Goal: a density of 14.714 g/cm³ for W4MoN5 (P-6m2), within 0.009 g/cm³, by choosing the strain along [0001] under uniaxial stress. Method: PBEsol, run in Quantum ESPRESSO 7.5. Runs are available only at 0, +1, +2 and +3 %.

The search starts at 0 %, which gives 14.898 g/cm³. So far the value is too high. We know that stretching a crystal usually lowers its density. The search therefore moves to +1 %. The result is 14.838 g/cm³. Draw a straight line through the last two results. It meets the target near +3.1 %. We run the nearest setting, +3 %, and get 14.715 g/cm³. The target was 14.714 g/cm³. This result lies within the tolerance, so we stop after three runs.